At what strain along [010] under uniaxial stress does SiGeN2O (Cm) reach a band gap of 3.35 eV, within 0.01 eV? Calculations with optB88-vdW in VASP can answer that, as follows. All structures used here come from an earlier relaxation with PBE. The set of settings is fixed at -3, -1.5, 0, +1.5 and +3 %, and runs outside that set are not possible.

The first run, at +1.5 %, gives 3.17 eV.

Too low so far. To see which way the value moves, a second run at +3 % is needed, and it gives 3.06 eV.

A straight line through the last two runs reaches the target at about -1.0 %. The nearest available setting is -1.5 %, which gives 3.32 eV.

That moved in the right direction but not far enough. Going further, to -3 %, gives 3.35 eV.

That is within tolerance of the target, so the search stops here.